For BaTiO3 (cubic perovskite), the biaxial strain in the (001) plane is to be found at which the volume per atom comes to 12.48 Å³, with a tolerance of 0.02 Å³. The runs are done with PET-MAD-S 1.6 in UPET 0.3.1. Runs may be carried out at -2.4, -1.6, -0.8 and 0 %, and at no other settings.

The search is started at 0 %, where 12.74 Å³ results. Because stretching a crystal usually gives it more volume, a value that is too high indicates on which side the next setting should lie. The setting -0.8 % was taken and yielded 12.61 Å³. The linear estimate from the last two runs is about -1.60 %. At -1.6 %, the closest setting available, 12.47 Å³ is obtained. This result is accepted, as it falls within the tolerance of the target. The search required three runs.